**Screening formation energies of crystals that contain molybdenum**

Search among 12 crystals that contain molybdenum for one with a formation energy of -0.51 eV/atom, with a tolerance of 0.09 eV/atom. The formation energy of each candidate is calculated in turn, with PBE in the unnamed code. Previous calculations give these mean nearest-neighbour distances for the candidates.

| candidate | structure | mean nearest-neighbour distance (Å) |
|---|---|---|
| MoN | rock salt | 2.1674 |
| ZrTiMo2Si4 | Pmm2 | 2.5620 |
| In7Mo | Im-3m | 3.1606 |
| Rb2MoCl6 | Fm-3m | 2.6717 |
| LaCuMo2O6 | P4/mmm | 2.1256 |
| Ti4V2MoN7 | R3m | 2.0951 |
| Ba2MnMoO6 | I4/mmm | 2.1568 |
| WMoO4 | P-42_1m | 1.9929 |
| TaWMo2 | Cmm2 | 2.7333 |
| HfTiMo2C4 | C2/m | 2.1585 |
| HfTi2MoSi4 | Pmmm | 2.5946 |
| CsScMo2O8 | P-3m1 | 1.9319 |

Previous data on crystals that contain molybdenum link a larger mean nearest-neighbour distance to a higher formation energy in most cases, and that steers which candidate comes next.

1. First candidate: TaWMo2, with a formation energy of -0.06 eV/atom.
2. Above target, so the next pick is ZrTiMo2Si4, whose mean nearest-neighbour distance, 2.5620 Å, is smaller. Result: -0.33 eV/atom.
3. With the value too high, MoN comes next for its smaller mean nearest-neighbour distance of 2.1674 Å, and it gives 0.00 eV/atom.
4. Against expectation, MoN lands further from the target. Clearly mean nearest-neighbour distance is not the only factor, and the search continues. With the value too high, WMoO4 comes next for its smaller mean nearest-neighbour distance of 1.9929 Å, and it gives -1.91 eV/atom.
5. The two most recent results, joined by a straight line, point to a mean nearest-neighbour distance of roughly 2.1208 Å. LaCuMo2O6, with 2.1256 Å, is the nearest remaining candidate, and its calculation gave -1.84 eV/atom.
6. Below target, so the next pick is HfTiMo2C4, whose mean nearest-neighbour distance, 2.1585 Å, is larger. Result: -0.49 eV/atom.

Found it. This crystal meets the tolerance after six runs.